## Matching a required maximum zone-centre phonon frequency without LO shift within crystals of space group P-4m2

The task is to find, among 13 crystals of space group P-4m2, one whose maximum zone-centre phonon frequency without LO shift is 413 cm⁻¹ within 20 cm⁻¹. The maximum zone-centre phonon frequency without LO shift comes from PBE calculations in the unnamed plane-wave code, run for one candidate at a time.

Here is the bulk modulus of each candidate, taken from earlier calculations:

```
candidate    bulk modulus (GPa)
Tl6BiSb5                     29
In2AsP                       54
Ga2SbAs                      51
CuHgTeS                      52
Al2Ga3InN6                  169
NbSiC2                      187
YGaN2                       126
Al6BiSb5                     48
Al2GaInSb4                   45
AlGaBi2                      37
Sc2Ni3Ru3C2                 210
Li2MnCoP2                    78
GaInAs2                      54
```

Among crystals of space group P-4m2, a higher bulk modulus has mostly gone with a higher maximum zone-centre phonon frequency without LO shift in earlier results, so the next candidate is chosen accordingly.

1. Starting with Ga2SbAs, the calculated maximum zone-centre phonon frequency without LO shift is 223 cm⁻¹.
2. Too low. The next candidate is YGaN2, whose bulk modulus is higher at 126 GPa, and it gives 584 cm⁻¹.
3. From the last two results, the linear estimate is a bulk modulus of about 90 GPa. Among those left, Li2MnCoP2 is nearest with 78 GPa. It gives 412 cm⁻¹.

That is within the tolerance, so this crystal is the one being looked for.